Which biaxial strain in the (010) plane gives TiTaNbRu3 (Amm2) the wanted density

For TiTaNbRu3 (Amm2), the biaxial strain in the (010) plane that gives a density of 11.928 g/cm³, within 0.020 g/cm³, is sought here with PBEsol in VASP. The accessible settings are limited to -3.6, -2.4, -1.2 and 0 %, and no intermediate values can be run.

A first run at 0 % yields 11.522 g/cm³. So far the result is too low, and stretching a crystal usually lowers its density. This points to -1.2 % as the next setting, which yields 11.659 g/cm³. From a linear estimate through the last two runs, the target lies near -3.6 %. The run at -3.6 %, the closest available, gives 11.921 g/cm³. Here the result falls within the tolerance, which concludes the search.

Listed in the following table are all runs, in the order they were made.

```json
[
  {"strain (%)": 0, "density (g/cm³)": 11.522},
  {"strain (%)": -1.2, "density (g/cm³)": 11.659},
  {"strain (%)": -3.6, "density (g/cm³)": 11.921}
]
```